### The c-axis phonon-limited electron mobility at 300 K of crystals that contain arsenic: looking for a match

Among 8 crystals that contain arsenic, we are looking for one whose c-axis phonon-limited electron mobility at 300 K is 502 cm²/(V s), to within 50 cm²/(V s). Each candidate is calculated in turn with PBEsol in Quantum ESPRESSO. For the mobility, the bands were fitted to HSE06 in VASP, and the electron–phonon couplings come from a GGA in Quantum ESPRESSO. From earlier calculations, we already know the band gap of each candidate. The table below lists these values.

```
candidate,band gap (eV)
B3SbAs2 (P3m1),0.62
In3AsP2 (P3m1),0.16
AlB2As3 (I-4m2),0.46
Al2SbAs (P-4m2),0.64
BAs (wurtzite),1.01
Al2AsP (P3m1),1.59
AlBAs2 (P3m1),0.15
AlBAs2 (R3m),0.35
```

We can use what earlier results tell us about crystals that contain arsenic. In these, the ones with a larger band gap mostly have a lower c-axis phonon-limited electron mobility at 300 K, and this steers the search.

1. The first candidate is In3AsP2, and its c-axis phonon-limited electron mobility at 300 K comes out at 5707 cm²/(V s).
2. We are too high, which points to a crystal with a larger band gap. With 1.59 eV, Al2AsP fits, and it gives 102 cm²/(V s).
3. The value lies below the target, so we turn to BAs, whose band gap of 1.01 eV is smaller. It comes out at 178 cm²/(V s).
4. We are too low, which points to a crystal with a smaller band gap. With 0.64 eV, Al2SbAs fits, and it gives 1400 cm²/(V s).

After four runs, we have to stop here. The results and the search rule point to a band gap somewhere from 0.64 eV to 1.01 eV, and no candidate we have not yet tried lies in that window. The nearest we came was BAs's value of 178 cm²/(V s).